We want a density of 6.790 g/cm³ for CoSi (P2_13), within 0.004 g/cm³. The setting to change is the strain along [001] under uniaxial stress. All runs are PBEsol calculations in GPAW. Only a fixed set of settings can be used. These are -3, -2, -1 and 0 %.

We begin with −2 % and obtain 6.849 g/cm³.

The last run gives a value that is too high. The next setting follows from the fact that stretching a crystal usually lowers its density. It is 0 %, and it gives 6.791 g/cm³.

It is within the tolerance. So two runs were enough to reach the target.